### CaGe (Cmcm): finding the thickness of a film with (001) faces that gives a chosen surface energy

We want to find the thickness of a film with (001) faces at which CaGe (Cmcm) has a surface energy of 0.933 J/m², allowing a tolerance of 0.004 J/m². The calculations use LDA in GPAW. The calculations are restricted to the following settings: 3.9, 7.9, 11.8 and 15.7 Å.

The initial setting is 15.7 Å, and it gives 0.862 J/m². With the first run at the extreme setting and its value too low, there is no room to move outward. The search proceeds with 11.8 Å and obtains 0.880 J/m². That moved in the right direction, though not far enough. Continuing to 3.9 Å gives 0.947 J/m². The target is enclosed by the runs at 3.9 Å and 11.8 Å. A run at 7.9 Å, between these two, yields 0.933 J/m². The search is therefore complete after four runs.

The table below lists all runs described above, in the order in which they were made.

| thickness (Å) | surface energy (J/m²) |
|---|---|
| 15.7 | 0.862 |
| 11.8 | 0.880 |
| 3.9 | 0.947 |
| 7.9 | 0.933 |